Which of 9 crystals of two elements has a longitudinal speed of sound of 9.1 km/s, within 0.2 km/s? The longitudinal speed of sound is calculated for one candidate at a time, with r2SCAN+SOC in VASP.

The following table gives the known mean atomic mass of every candidate.

<table>
<tr><th>candidate</th><th>mean atomic mass (u)</th></tr>
<tr><td>TaP (I4_1md)</td><td>106</td></tr>
<tr><td>ScAl3 (Cu3Au type)</td><td>31</td></tr>
<tr><td>Si3As4 (P-43m)</td><td>55</td></tr>
<tr><td>YSb (rock salt)</td><td>105</td></tr>
<tr><td>TlCl (rock salt)</td><td>120</td></tr>
<tr><td>InAs (wurtzite)</td><td>95</td></tr>
<tr><td>TaAs (I4_1md)</td><td>128</td></tr>
<tr><td>InSb (wurtzite)</td><td>118</td></tr>
<tr><td>AlN (rock salt)</td><td>20</td></tr>
</table>

Since earlier results for crystals of two elements show that a higher mean atomic mass mostly comes with a lower longitudinal speed of sound, the candidates are chosen with this in mind.

The search opens with Si3As4. Its longitudinal speed of sound is 5.5 km/s. This is too low, so a crystal with a lower mean atomic mass is chosen next: AlN, with a mean atomic mass of 20 u. It gives 12.1 km/s. A linear estimate from the last two results suggests a mean atomic mass of about 36 u. The closest remaining candidate is ScAl3, at 31 u, which yields 8.0 km/s. The search is therefore concluded without a crystal that meets the target of 9.1 km/s. On the evidence collected and by the search rule, the mean atomic mass of the wanted crystal should lie between 20 u and 31 u. No candidate that has not yet been computed lies in this range. Of the crystals examined, ScAl3 came closest, with 8.0 km/s.